**Pd (hcp): setting the density by biaxial strain in the (10-10) plane**

The task is to find the biaxial strain in the (10-10) plane at which the density of Pd (hcp) reaches 11.391 g/cm³, within 0.020 g/cm³. We answer this with PBE calculations in GPAW. Calculations are limited to this set: -2, -1, 0, +1 and +2 %.

Starting at 0 %, we obtain 11.482 g/cm³. A value that is too high has to be corrected, and because stretching a crystal usually lowers its density, the correction means going to +2 %. That run gives 11.286 g/cm³.

A linear estimate from the last two runs points to about +0.9 %. We take +1 %, the closest available setting, and get 11.390 g/cm³. This value is close enough to the target, and we stop after three runs.